The aim is to find, among 10 crystals that contain tantalum, a crystal whose formation energy comes to -0.6290 eV/atom within 0.0200 eV/atom. The formation energy of one candidate at a time is calculated with PBEsol in GPAW. Each candidate's mean atomic mass was already known, and these values are collected below.

```
candidate       structure  mean atomic mass (u)
Ti2Ta2NbNi5        P4/mmm                 84.40
TaNb3Ge4Sn2Sb2       I4mm                102.59
TiTaAl2            I4/mmm                 70.70
Ta3NbIr8             P3m1                181.13
TaIr2MoSi2         Pmc2_1                119.58
Ti2TaNbMo2Si12         C2                 49.92
ZrTaC2             P4/nmm                 74.05
TaFeB               P-62m                 82.53
TaSbO5             Pmc2_1                 54.67
Ta3Ru5W2           P4/mmm                141.59
```

In earlier results for crystals that contain tantalum, a higher formation energy mostly appears together with a higher mean atomic mass, and the search used this relation to decide which candidates to calculate.

A first calculation, for TiTaAl2, returns -0.3310 eV/atom.

To bring the value down, the search turns to Ti2TaNbMo2Si12, which has a lower mean atomic mass of 49.92 u. Its result is -0.6211 eV/atom.

That result matches the target of -0.6290 eV/atom, so this crystal is the one that was sought.